We look for a crystal with a volume per atom of 16.0 Å³, allowing 0.6 Å³. There are 16 candidates, all crystals that contain beryllium. The calculations use PBE in VASP, one candidate at a time.

The mean atomic mass of each candidate is already known:

```
candidate  structure  mean atomic mass (u)
NaBe4         P4/mmm                    12
BeH2            Cmme                     4
Be3S5          P-43m                    23
Be3CdTe4       I-42m                    81
BeSe3          Fm-3m                    61
BeHN2           R-3m                    10
BeTeS4          P4mm                    44
BeS             Cmcm                    21
Be6S              P1                    12
CsBe3Ag         P4mm                    54
BeTe5          P-3m1                   108
Be2Cd         P6/mmm                    43
Be2Cd2S           Pm                    55
CaScBe2     P6_3/mmc                    26
Be2Te      CdI2 type                    49
Be2Se          P-4m2                    32
```

Among crystals that contain beryllium, earlier results link mean atomic mass and volume per atom. A higher mean atomic mass mostly means a larger volume per atom. We pick candidates on that basis. First candidate: Be2Cd2S. Result: 18.0 Å³. Too high. Next is Be2Te, whose mean atomic mass is lower (49 u). The result is 16.0 Å³. This is the crystal we were looking for.